### Screening crystals of space group P-6m2 by density

The question: which of 12 crystals of space group P-6m2 has a density of 5.6 g/cm³, within 0.3 g/cm³? We calculate the density with r2SCAN in VASP, one candidate at a time.

Each candidate's mean atomic mass is known in advance, and the table lists it.

| candidate | mean atomic mass (u) |
|---|---|
| InCuPd | 94.93 |
| Cu4As2Se | 69.00 |
| TiNbCN | 41.70 |
| MgScInC | 49.02 |
| Ga2CuAuO4 | 57.99 |
| Co2PBr | 57.19 |
| Ti2NbSiC2 | 40.12 |
| Na4SrSeC | 38.65 |
| Co2SO | 41.48 |
| MgCdSe2 | 73.66 |
| TiW2CN2 | 75.93 |
| TaPt4Ge | 172.32 |

Among crystals of space group P-6m2, a higher mean atomic mass mostly goes with a higher density, according to earlier results. That helps us pick the next candidate.

We begin with Co2SO, which gives 6.7 g/cm³. The value is too high. Going to a lower mean atomic mass, the next candidate is Na4SrSeC at 38.65 u, giving 2.6 g/cm³. That is too low, so next we take a crystal with a higher mean atomic mass: Ti2NbSiC2, whose mean atomic mass is 40.12 u. It gives 5.4 g/cm³. This is the crystal we were looking for, found after three runs.